At which strain along [0001] under uniaxial stress does the density of Ta2Nb3V2C7 (R3m) come to 9.39 g/cm³, within 0.01 g/cm³? We settle this by calculations with r2SCAN in VASP. Calculations are available only at the following settings: -3, -2, -1 and 0 %.

A first calculation at -2 % yields 9.34 g/cm³.

With the result too low, we can rely on a simple physical fact: stretching a crystal usually lowers its density. The setting that this suggests next is -3 %, and it gives 9.38 g/cm³.

The result lies within the tolerance of the target value, so no further runs are needed.